In this example we search 10 crystals that contain selenium for one with a band gap of 0.34 eV, within 0.07 eV. Each candidate's band gap is calculated in turn with PBEsol in Quantum ESPRESSO 7.5.

Earlier calculations provide the following values of the formation energy for the candidates.

| candidate | structure | formation energy (eV/atom) |
|---|---|---|
| Ge3SnTe2Se2 | R3m | -0.21 |
| GeSnSeS | Pmc2_1 | -0.38 |
| Zn6TeSe3S2 | C2 | -0.65 |
| LiAsSe2 | Cm | -0.56 |
| Mg3Se2S | I-4m2 | -1.27 |
| TaInSeS | Pmc2_1 | -0.80 |
| Hg5TeSe4 | Imm2 | -0.17 |
| Na6ZnSe2S2 | Cmc2_1 | -1.02 |
| MgCu2SiSe4 | Pmn2_1 | -0.51 |
| Cd5TeSeS3 | R3m | -0.53 |

Earlier results for crystals that contain selenium show that those with a higher formation energy mostly have a smaller band gap. We use this to guide our choice.

The search starts with Cd5TeSeS3, for which we obtain 0.00 eV. Too low. Following the rule of thumb, we move to a lower formation energy and try Zn6TeSe3S2 (-0.65 eV/atom), which gives 1.27 eV. Using a linear estimate from the last two results, the target should lie at a formation energy of about -0.56 eV/atom. The nearest candidate left is LiAsSe2, at -0.56 eV/atom, which gives 0.37 eV. That is close enough to the target of 0.34 eV, so the search ends with this crystal.